### Finding the biaxial strain in the (0001) plane that gives TiTaC2 (R-3m) the wanted Fermi velocity

The question was at which biaxial strain in the (0001) plane the Fermi velocity of TiTaC2 (R-3m) comes to 7.31 ×10⁵ m/s, within 0.01 ×10⁵ m/s. I answered it by calculations with r2SCAN in GPAW. Before these calculations, the structures were relaxed with PBEsol. As it stands, we can compute results at -0.5, 0, +0.5 and +1 % and at no other settings.

A first run at 0 % gave a value of 7.25 ×10⁵ m/s. This value is too low. As one run does not show which way to go, I tried +0.5 % next, which gave 7.17 ×10⁵ m/s. A linear estimate from the last two runs places the target at about -0.37 %. I ran the nearest available setting, -0.5 %, and obtained 7.31 ×10⁵ m/s. With this result the target is met within the tolerance, after three runs.